The 15 crystals of four elements are searched for a net spin moment per atom of 0.273 μB, within 0.060 μB, by calculating one candidate at a time with PBEsol in FLEUR MaX-R8.1. The density of states near the Fermi level of each candidate is known from earlier calculations:

| candidate | structure | DOS within 0.2 eV of the Fermi level (states/eV per atom) |
|---|---|---|
| Mn2CoPdGe2 | P-6m2 | 0.744 |
| MnCoNi5Au | Pmmm | 1.181 |
| VMnCS | P3m1 | 0.677 |
| MnFe5Co2Ni2 | P4/mmm | 1.224 |
| TiMnPb2O6 | P4/mmm | 0.147 |
| NbCoAgRu | Pmmm | 0.666 |
| MnFeCoSn | F-43m | 0.808 |
| Sr2FeRuO6 | P4/mmm | 0.436 |
| Mn2CoCuGe2 | P-6m2 | 0.696 |
| MnFe3NiPt3 | P2/m | 0.754 |
| Co2NiCu4Ir | P4/mmm | 0.978 |
| ZrMn2Ru4Mo | R-3m | 0.718 |
| LaInNi2O6 | R3 | 0.395 |
| AlCoCuRu | P4mm | 1.204 |
| MnFeNi3Pt3 | P-4m2 | 0.798 |

The choice is guided by earlier results for crystals of four elements: where the density of states near the Fermi level is higher, the net spin moment per atom is mostly larger as well.

First candidate: MnFe3NiPt3, giving 1.697 μB.

The result is too high, so TiMnPb2O6 follows, with a lower density of states near the Fermi level of 0.147 states/eV per atom. It yields 0.300 μB.

The result is within the tolerance, and this crystal is the one sought.